## Biaxial strain in the (110) plane as a route to a target band gap in BeTe (zinc blende)

The question here is the biaxial strain in the (110) plane at which BeTe (zinc blende) attains a band gap of 1.738 eV, within 0.010 eV, and it is answered by calculations with PBEsol in GPAW 26.7.0. Runs could be performed at 0, +1.2, +2.4 and +3.6 % and at no other settings.

To begin with, a run at +2.4 % gives 1.713 eV. Since the value is too low and a single run gives no direction, a second one follows at +1.2 %, yielding 1.768 eV. The search therefore ends without a match. Its closest result is 1.713 eV, obtained with +2.4 %. The target of 1.738 eV lies between the results for +1.2 % and +2.4 %, and a straight line through them would reach it at roughly +1.9 %.